Tuning the mean nearest-neighbour distance of Si (R-3) by biaxial strain in the (0001) plane

The aim is to find the biaxial strain in the (0001) plane at which the mean nearest-neighbour distance of Si (R-3) reaches 2.385 Å, within 0.002 Å. This is determined with PBEsol calculations in SIESTA 5.4.2. Runs are available at -2, -1, 0, +1 and +2 % and at no intermediate or further settings.

The first calculation is done at −2 % and gives 2.341 Å. The result so far is too low. Since stretching a crystal usually moves its atoms apart, the next run used −1 %, which gave 2.357 Å. The straight line through the two most recent results crosses the target at about +0.7 %. At +1 %, the nearest setting available, the result is 2.378 Å. A linear estimate from the last two results gives about +1.7 %. The closest setting that can be used is +2 %, and it gives 2.385 Å. This is sufficiently close to the target of 2.385 Å, so the search ends after four runs.